The aim is to find, among 13 crystals of space group C2, a crystal whose minimum direct gap is 1.42 eV within 0.20 eV. Each candidate is calculated in turn with HSE06@PBE in GPAW 26.7.0. The structures used here had earlier been relaxed with PBE. Known for all candidates is the mean atomic mass, listed here:

<table>
<tr><th>candidate</th><th>mean atomic mass (u)</th></tr>
<tr><td>Zn2CdO3</td><td>48.5</td></tr>
<tr><td>K6TaNbS16</td><td>42.6</td></tr>
<tr><td>Ga6AsP5</td><td>54.0</td></tr>
<tr><td>Ag6TeSI2</td><td>106.1</td></tr>
<tr><td>Si2GeSn3N8</td><td>42.6</td></tr>
<tr><td>GeC2O6</td><td>21.4</td></tr>
<tr><td>HfSi3O8</td><td>32.6</td></tr>
<tr><td>K2Hg3Ge2Se8</td><td>97.1</td></tr>
<tr><td>SiGe3S8</td><td>41.9</td></tr>
<tr><td>Ga4P3F3</td><td>42.9</td></tr>
<tr><td>Na6TaNbO16</td><td>27.8</td></tr>
<tr><td>Si2CO6</td><td>18.2</td></tr>
<tr><td>Ge6Te3Se2S</td><td>84.0</td></tr>
</table>

For crystals of space group C2, earlier results show that the minimum direct gap is mostly smaller when the mean atomic mass is higher, so the next candidate is chosen with that in mind.

Calculated first, Si2CO6 gives a minimum direct gap of 8.10 eV. The result is too high. Next is K2Hg3Ge2Se8, whose mean atomic mass is higher at 97.1 u, and it gives 2.15 eV. That is too high, so a crystal with a higher mean atomic mass comes next: Ag6TeSI2, with 106.1 u. It gives 1.36 eV. This crystal is the one that was looked for, so the search ends here.